## A target mean nearest-neighbour distance among crystals of 5 elements

Calculations with PET-OMAD-S+D3(BJ) in UPET are used to find which of 13 crystals of 5 elements reaches a mean nearest-neighbour distance of 2.92 Å, within 0.04 Å. We go through the candidates one by one.

The mean atomic mass is already known for every candidate. It is listed below.

```json
[
  {"candidate": "Bi4Sb4Te6Se3S3", "structure": "Pm", "mean atomic mass (u)": 121},
  {"candidate": "ScAl2GaB2N6", "structure": "Cm", "mean atomic mass (u)": 23},
  {"candidate": "H5C9SClO", "structure": "P-1", "mean atomic mass (u)": 12},
  {"candidate": "BaCSNCl", "structure": "P2_1/m", "mean atomic mass (u)": 46},
  {"candidate": "Zn3Cd2HgTe3Se3", "structure": "P31m", "mean atomic mass (u)": 103},
  {"candidate": "ScAl4GaIn2N8", "structure": "Cm", "mean atomic mass (u)": 35},
  {"candidate": "Al5Ga3In4As6P6", "structure": "P1", "mean atomic mass (u)": 60},
  {"candidate": "BaSrZrTiO6", "structure": "Pmm2", "mean atomic mass (u)": 46},
  {"candidate": "Bi2Sb2Te2Se3S", "structure": "Pm", "mean atomic mass (u)": 119},
  {"candidate": "AlGa3B4Sb4N4", "structure": "P-6m2", "mean atomic mass (u)": 51},
  {"candidate": "GaAg2BTeSe3", "structure": "P1", "mean atomic mass (u)": 83},
  {"candidate": "KLaMgMoO6", "structure": "F-43m", "mean atomic mass (u)": 39},
  {"candidate": "NaLiTaVO6", "structure": "R3", "mean atomic mass (u)": 36}
]
```

For crystals of 5 elements, earlier results suggest a pattern. Where the mean atomic mass is higher, the mean nearest-neighbour distance is mostly larger as well. We let this guide the search.

We start the search with Al5Ga3In4As6P6 and obtain 2.41 Å.

The value is below the target. We therefore choose Zn3Cd2HgTe3Se3, which has a higher mean atomic mass of 103 u, and obtain 2.55 Å.

We are below the target, so the next crystal should have a higher mean atomic mass. Bi4Sb4Te6Se3S3 fits, with 121 u, and gives 2.90 Å.

Bi4Sb4Te6Se3S3 gives 2.90 Å, and the target is met. In all, three runs were needed.